The aim is to find the biaxial strain in the (001) plane at which the mean nearest-neighbour distance of Al2Ga2GeO8 (Cm) reaches 1.8465 Å, within 0.0008 Å. Calculations with PBE in VASP 6.6.1 answer this. Runs could be carried out at -0.8, 0, +0.8 and +1.6 % and at no other setting.

A first calculation is made at 0 %. It yields 1.8442 Å. The last result was too low. The correction follows from the fact that stretching a crystal usually moves its atoms apart. The next run was made at +0.8 %. This gave 1.8480 Å. The target of 1.8465 Å is not reached within the tolerance by any available setting. It lies between the results for 0 % and +0.8 %, which are neighbours in the range. The result for +0.8 % is nearer, at 1.8480 Å. A linear estimate puts the target at about +0.48 %.